At which pressure does the Fermi velocity of ZrW2Mo (P2/m) come to 5.169 ×10⁵ m/s, within 0.040 ×10⁵ m/s? We find out with PBEsol in VASP. The geometries are those relaxed with PBE, not with the method used for the values. Only a fixed set of settings is available: 0, 5, 10 and 20 GPa.

At 0 GPa the calculation gives 4.964 ×10⁵ m/s.
With the first run placed at the extreme end of the range and its result too low, the search could only move in one direction. 10 GPa was therefore tried next, giving 5.331 ×10⁵ m/s.
We draw a straight line through the last two results. It hits the target near 5.6 GPa. We run at 5 GPa, the closest setting, and get 5.148 ×10⁵ m/s.
We are within the tolerance now, and the search stops after three runs.